Target: a mean nearest-neighbour distance of 2.9156 Å (tolerance 0.0007 Å) for ZnPb2Te3 (I4/mmm), adjusted through the pressure. Method: PBE, VASP 6.6.1. Calculations are available only at 0, 0.5, 1 and 2 GPa.

A first run was made at 0 GPa. It gives 2.9186 Å.

Because pressure usually brings the atoms closer together and the present value is too high, setting 1 GPa was taken next. It gave 2.9128 Å.

A straight line through the last two runs reaches the target at about 0.52 GPa. The nearest available setting is 0.5 GPa, which gives 2.9160 Å.

This meets the target within the tolerance, so the search terminates.